At which pressure does the minimum optical phonon frequency of Na2AlBC2 (P-6m2) reach 122.8 cm⁻¹, within 1.0 cm⁻¹? We answer this with PET-MAD-S 1.6 calculations in UPET. Only the settings 0, 2, 4 and 6 GPa are available for runs.

The search begins at 0 GPa, with a result of 109.2 cm⁻¹. The first result, taken at an end of the range, was too low. This leaves only one direction open. Running with 2 GPa gives 115.0 cm⁻¹.

Fitting a straight line to the last two results puts the target near 4.7 GPa. The run at 4 GPa, the nearest setting, gives 120.5 cm⁻¹. The direction was right, the step too short. Going further to 6 GPa gives 125.6 cm⁻¹. Both neighbouring settings, 4 GPa and 6 GPa, miss the tolerance, although the target of 122.8 cm⁻¹ lies between their results. The search therefore reports 4 GPa as the closest, with 120.5 cm⁻¹. Interpolating linearly between the two results gives an estimate of about 4.9 GPa.